**Selecting from crystals of space group R-3m by their minimum direct gaps**

This section searches 13 crystals of space group R-3m for a crystal with a minimum direct gap of 1.820 eV, to within 0.200 eV. Each candidate in turn is calculated in GPAW with r2SCAN+D3(BJ). The crystal structures had been relaxed beforehand with PBE+D3(BJ).

For every candidate the mean atomic mass is known in advance. The values are given below.

| candidate | mean atomic mass (u) |
|---|---|
| CdCl2 | 61.10 |
| Sb2S3 | 67.94 |
| Bi2Te3 | 160.15 |
| Bi2Se3 | 130.97 |
| Sb2TeSe2 | 105.81 |
| Bi2S3 | 102.83 |
| Bi2Te2Se | 150.43 |
| ZnCl2 | 45.43 |
| In2S3 | 65.16 |
| CdBr2 | 90.74 |
| InAuCl4 | 75.60 |
| Bi2TeSe2 | 140.70 |
| GaS | 50.89 |

Earlier results for crystals of space group R-3m show that those with a higher mean atomic mass mostly have a smaller minimum direct gap. This trend guides the choice of candidates. The search starts with In2S3. Its minimum direct gap is 1.312 eV. Being too low, the value points to a lower mean atomic mass. Accordingly, GaS (50.89 u) is calculated next, giving 1.913 eV. That matches the target of 1.820 eV within the tolerance, so this is the crystal that was looked for.